The target is an in-plane stress of -14.077 GPa for Pt3Ru5 (P-6m2), with a tolerance of 1.000 GPa. We vary the biaxial strain in the (0001) plane and compute each setting with PBEsol in VASP 6.6.1. The setup permits runs at -2, -1, +1 and +2 %. No intermediate or further settings enter the calculation.

We begin with a run at -1 %. It gives -6.453 GPa.

So far the value is too high. We know that more stretching needs more tensile stress. The next run therefore uses -2 % and returns -14.066 GPa. This is close enough to the target of -14.077 GPa, and the protocol ends after two runs.